We have 13 crystals that contain aluminium. We look for one with a mean nearest-neighbour distance of 2.32 Å, within 0.03 Å. Each candidate is calculated separately with SevenNet-0, using SevenNet 0.13.0. The mean atomic mass is known in advance for each crystal. Here are the values.

```
candidate	structure	mean atomic mass (u)
AlBAsN	P3m1	32
YAl4N5	R-3m	27
LuMn2AlAs	I4mm	77
AlGa3S6	Cm	43
Al3InO6	C2/m	29
Sc2Al3InCd3O12	Cm	39
TiAlRu2	P4/mmm	69
Al3Ni	R-3m	35
Al12Mo	Im-3	32
AlGaIn2P4	Cm	56
Y2ScAlN4	R-3m	38
Al2CoCu	Heusler	44
Al2O3	Pnma	20
```

Among crystals that contain aluminium, a higher mean atomic mass mostly goes with a larger mean nearest-neighbour distance. This is known from earlier results, and it guides our choice. For YAl4N5, the first candidate, we get 2.11 Å. The result lies below the target. So we turn to Y2ScAlN4, which has a higher mean atomic mass of 38 u. Its value is 2.28 Å. We are too low. A crystal with a higher mean atomic mass should help. Sc2Al3InCd3O12 has 39 u and gives 2.00 Å. For Sc2Al3InCd3O12 the value moved the wrong way. The rule of thumb fails here. The mean atomic mass alone does not decide the result. We continue. We are too low. A crystal with a higher mean atomic mass should help. AlGaIn2P4 has 56 u and gives 2.43 Å. The value exceeds the target. Next is Al2CoCu, with a lower mean atomic mass, namely 44 u. The calculation gives 2.51 Å. The value for Al2CoCu went away from the target. The mean atomic mass is clearly not the only factor. The search continues. We are too high. A crystal with a lower mean atomic mass should help. AlGa3S6 has 43 u and gives 2.33 Å. This matches the target of 2.32 Å, so this crystal is the answer.